Here the question is which of 12 crystals of space group R-3m reaches a minimum optical phonon frequency of 115.20 cm⁻¹, within 4.00 cm⁻¹. We answer it by calculating one candidate after another with PBEsol+D3 in SIESTA.

The table below lists the mean atomic mass of each candidate, which is already known.

```
candidate  mean atomic mass (u)
Ca2AsBr                      59
LiInS2                       46
SrMgSe2                      67
Ca2AsCl                      48
P2Te2Se                      79
LiInO2                       38
MgZnO2                       30
InCuO2                       53
NaAgBr2                      73
MgGeN2                       31
NaAgF2                       42
As2Te2Se                     97
```

The search draws on a trend among crystals of space group R-3m: in earlier results, those with a higher mean atomic mass mostly show a lower minimum optical phonon frequency.

The search starts with NaAgBr2, whose minimum optical phonon frequency comes out at 69.70 cm⁻¹. The result falls short of the target. We turn to a crystal with a lower mean atomic mass, InCuO2 with 53 u, and obtain 114.20 cm⁻¹. The search therefore ends with this crystal, after two runs.